Finding the pressure that gives Ir (fcc) a set Drude plasma energy

We calculate the Drude plasma energy of Ir (fcc) with PBE in Quantum ESPRESSO at several values of the pressure until it equals 10.468 eV within 0.006 eV. The calculations can be run at 0, 1.5, 3 and 4.5 GPa and at no other setting.

Start at 0 GPa, which gives 10.422 eV.

With the extreme setting the value is too low, which leaves settings on one side only. 1.5 GPa comes next and gives 10.465 eV. The result is close enough to 10.468 eV, so the search is complete after two runs.